Finding a crystal of the required band gap among crystals of space group Imm2 that contain nitrogen

The question is which of 8 crystals of space group Imm2 that contain nitrogen has a band gap of 2.733 eV, to within 0.070 eV. The band gap is calculated for one candidate at a time with r2SCAN in VASP. These runs used structures relaxed previously with PBEsol. Each candidate's mean atomic mass is already on hand and is given in the table below.

\begin{tabular}{lr}
\hline
candidate & mean atomic mass (u) \\
\hline
HfTiRuN3 & 61.6 \\
Al2GaIn2N5 & 42.3 \\
YScAlN3 & 33.8 \\
YScGaN3 & 40.9 \\
YScInN3 & 48.5 \\
YScBN3 & 31.1 \\
NaNO2 & 17.2 \\
Si3Ge3N8 & 29.6 \\
\hline
\end{tabular}

Earlier results for crystals of space group Imm2 that contain nitrogen show that those with a higher mean atomic mass mostly have a smaller band gap, which guides the choice here.

Starting with Al2GaIn2N5: 1.438 eV. As the result is below the target, the next candidate should have a lower mean atomic mass. Si3Ge3N8, at 29.6 u, comes out at 2.692 eV. That is the one. Two runs in all.